Which share of Br replaced by H brings the longitudinal speed of sound of KBr (rock salt) to 4.296 km/s, within 0.070 km/s? The answer is sought with PET-OMAD-S in UPET. Calculations are available only at the following settings: 0, 25, 75 and 100 %.

The first run, at 75 %, gives 3.992 km/s.

The result falls short of the target. A second run at 0 %, needed to find the direction, yields 3.001 km/s.

The last two runs, joined by a straight line, point to about 98 %. The run at 100 %, the nearest setting, gives 4.338 km/s.

With this value inside the tolerance, no further runs are needed.

Each run mentioned so far appears in the table below, listed in the order of calculation.

\begin{tabular}{lr}
\hline
share replaced (\%) & longitudinal speed of sound (km/s) \\
\hline
75 & 3.992 \\
0 & 3.001 \\
100 & 4.338 \\
\hline
\end{tabular}